Among 11 crystals of space group P3m1, we look for one with a minimum direct gap of 0.41 eV, within 0.07 eV. The minimum direct gap is calculated for one candidate at a time with PBE+D3 in CP2K. The crystal structures used here had been relaxed beforehand with a different method, PBE.

The mean atomic mass of every candidate is already known and is listed in the table below.

| candidate | mean atomic mass (u) |
|---|---|
| MgZn3O4 | 35.56 |
| GaBP2 | 35.62 |
| GaAl3N4 | 25.84 |
| SiSnC2 | 42.70 |
| AlGa3In2N6 | 45.82 |
| MgZnHgTe3 | 112.18 |
| AlBP2 | 24.93 |
| Al2GaSb3 | 81.49 |
| MgZn2HgS4 | 60.49 |
| MgZn3Te2S2 | 67.47 |
| ZnSiN2 | 30.37 |

Earlier results for crystals of space group P3m1 show that those with a higher mean atomic mass mostly have a smaller minimum direct gap. This trend guides the choice among the candidates. First in line is MgZn3O4, with a result of 1.12 eV. The result is above the target. Turning to a crystal with a higher mean atomic mass, we pick MgZn2HgS4 (60.49 u) and get 0.91 eV. Too high, so we move to a higher mean atomic mass. The choice is Al2GaSb3, whose mean atomic mass is 81.49 u, and its result is 0.39 eV. With this, the target of 0.41 eV is met within the tolerance, and the search among the crystals is over.